**Finding the pressure that gives In5SbP2N2 (R3m) a chosen change in volume per atom**

Using BEEF-vdW in VASP 6.6.1, we look for the pressure at which In5SbP2N2 (R3m) reaches a change in volume per atom of −5.8 %, allowing a deviation of 0.2 %. Runs exist for 1, 2, 3 and 4 GPa and for no other settings, so the question has to be answered on this grid.

At 1 GPa, the starting point, the result is −1.7 %.

Since the first run, made at the end of the range, gave a value that was too high, every setting that could lower it lies on the same side. We take 3 GPa next and find −4.5 %.

A straight line through the last two runs reaches the target at about 3.9 GPa. The nearest setting available is 4 GPa, which gives −5.8 %.

This result is close enough to the target of −5.8 %, and the search stops after three runs.